To find which of 13 crystals of space group R3m has a maximum zone-centre phonon frequency without LO shift of 245.0 cm⁻¹, within 30.0 cm⁻¹, we run PBE calculations in VASP on one candidate at a time.

The table below lists the volume per atom of every candidate, taken from earlier calculations.

\begin{tabular}{lr}
\hline
candidate & volume per atom (Å³) \\
\hline
Hg5Se2S3 & 28.511 \\
CsLiBrCl & 31.108 \\
AlSbP2 & 26.760 \\
In2TeC & 25.691 \\
SiGe9 & 23.437 \\
CuAgBr2 & 26.982 \\
Y2ScAlN4 & 12.357 \\
Mg2PCl & 26.010 \\
In2AsN & 22.244 \\
GaInSbP & 28.409 \\
EuCO3 & 13.215 \\
LiAlTe2 & 30.548 \\
CsClO3 & 21.553 \\
\hline
\end{tabular}

Earlier results show a rule for crystals of space group R3m: if the volume per atom is larger, the maximum zone-centre phonon frequency without LO shift is mostly lower. The choice follows this rule.

We start with Y2ScAlN4. Its maximum zone-centre phonon frequency without LO shift comes out as 624.5 cm⁻¹. To come down, we choose CsClO3, whose volume per atom is larger, at 21.553 Å³. Its result is 876.7 cm⁻¹. The rule of thumb fails for CsClO3: its result moved away from the target. The volume per atom is not the whole story, so we go on. To come down, we choose CsLiBrCl, whose volume per atom is larger, at 31.108 Å³. Its result is 234.3 cm⁻¹. So this is the crystal we wanted, found after three runs.